The volume per atom of CoPd (R-3m) is to reach 13.15 Å³, within 0.03 Å³, by choice of the pressure. Runs use MEAM in LAMMPS. Calculations can be run at 0, 3, 6, 9 and 12 GPa only.

Starting at 3 GPa gives 13.02 Å³. The current value is too low. It is known that pressure lowers the volume per atom. The next setting is therefore 0 GPa, giving 13.16 Å³. This meets the target within the tolerance. The search ends after two runs.